The aim is to identify the biaxial strain in the (0001) plane for which HfSiC2 (R3m) exhibits a volume per atom of 13.210 Å³ within 0.040 Å³. The calculations employ PBEsol as implemented in GPAW. Runs could be performed exclusively at -2, -1, 0, +1 and +2 %, and no intermediate settings were considered.

The first run, at 0 %, gives 13.034 Å³. The value obtained so far is too low. Since stretching a crystal usually gives it more volume, the next run used +2 %, which gave 13.411 Å³. A straight line through the last two runs reaches the target at approximately +0.9 %. The nearest available setting, +1 %, gives 13.223 Å³. The result agrees with the target of 13.210 Å³ within the tolerance, which concludes the search.